# A target minimum direct gap among crystals that contain sulfur

The task: find, among 12 crystals that contain sulfur, a crystal whose minimum direct gap is 1.6 eV within 0.1 eV. We run LDA in FLEUR, one candidate at a time. The crystal structures were relaxed beforehand with PBE, a different method from the one used here.

We already have the mean atomic mass of each candidate, shown below.

```
candidate           mean atomic mass (u)
KYTeS (R3m)                         71.9
Cu3AuSO (R3m)                       72.6
Li2TiCu2S4 (I-42m)                  35.2
Al2CS (R3m)                         24.5
Ca2SeS (P-6m2)                      47.8
CaS (rock salt)                     36.1
InS (Pnnm)                          73.4
TlBiSeS (C2/m)                     131.1
HgPbS2 (P-4m2)                     118.0
Cd4SeS3 (Cm)                        78.1
Mg3HgS4 (P3m1)                      50.2
Cd2SeS (P3m1)                       84.0
```

Earlier results for crystals that contain sulfur show that those with a higher mean atomic mass mostly have a smaller minimum direct gap. We use this to choose the next candidate.

First up is KYTeS, which gives 2.0 eV.

Too high, which points to a higher mean atomic mass. Cd2SeS, at 84.0 u, gives 0.4 eV.

Drawing a line through the last two points, the target sits near a mean atomic mass of 74.9 u. InS comes closest with 73.4 u and gives 1.6 eV.

This is the crystal we were after, found after three runs.